# Looking among crystals of space group P-43m for a given elastic constant C11

Question: which of the 13 crystals of space group P-43m has an elastic constant C11 of 65.23 GPa, within 8.00 GPa? I calculate the elastic constant C11 with PET-OMat-S in UPET, one candidate at a time.

I collect the volume per atom of each candidate from earlier calculations in the table below.

| candidate | volume per atom (Å³) |
|---|---|
| Mg4VN4 | 12.42 |
| GaIn3Bi4 | 38.80 |
| Sc3BePS4 | 19.89 |
| Ge3As4 | 24.17 |
| Cd4TeSe3 | 31.46 |
| Mg3Fe3As4 | 18.52 |
| Rb4MoSe4 | 38.34 |
| Na3SrYSe4 | 32.93 |
| Y3BePS4 | 22.72 |
| MgBe3Te4 | 25.59 |
| V4Ni4Si3Sn | 14.45 |
| Zn3BeS4 | 18.64 |
| Mg3Cu3As4 | 20.27 |

In earlier results for crystals of space group P-43m, volumes per atom and elastic constants C11 mostly move in opposite directions, a larger volume per atom with a lower elastic constant C11. That guides which candidate I try.

I start with Rb4MoSe4: 25.69 GPa. Too low. I switch to a smaller volume per atom, choosing Cd4TeSe3 at 31.46 Å³: 53.00 GPa. The linear estimate from the last two results is a volume per atom of roughly 28.38 Å³. The closest remaining candidate is MgBe3Te4, at 25.59 Å³. Result: 72.75 GPa. It matches 65.23 GPa within the tolerance, so this is the crystal I wanted.